Minimum direct gap of SiC (zinc blende) as a function of strain along [110] under uniaxial stress

At which strain along [110] under uniaxial stress does the minimum direct gap of SiC (zinc blende) come to 4.18 eV, within 0.01 eV? The question is addressed by calculations with PBEsol, carried out in VASP. Runs can be carried out at 0, +1, +2 and +3 %, and at no other settings.

Starting at 0 %, the calculation returns 4.44 eV. Because the opening run at the extreme end of the range already produced a value above the target, the search could move in one direction only. At +1 % the result was 4.36 eV. A linear estimate based on the last two results gives about +3.3 %. At +3 %, the nearest available setting, the value is 4.18 eV. That value is acceptable, and the search is complete.